# Finding the number of layers that gives BN (Fmm2) the wanted band gap

To find the number of layers that brings the band gap of BN (Fmm2) to 5.643 eV, within a tolerance of 0.030 eV, a sequence of HSE06@PBE calculations was run with GPAW. Structural relaxation preceded the calculations and was performed with rev-vdW-DF2. Calculations are available only at 1, 2, 3 and 4 layers, so the answer has to be drawn from these settings.

The opening run is made at 4 layers and returns 4.971 eV. A value that is too low at the very end of the range leaves only the settings on one side to be tried, and the search accordingly moved to 2 layers, where the result was 5.443 eV. Since the change so far is in the right sense but too small, the calculation is repeated further along at 1 layer and yields 5.652 eV. Since this meets the target of 5.643 eV within the tolerance, the search ended here, having required three runs in all.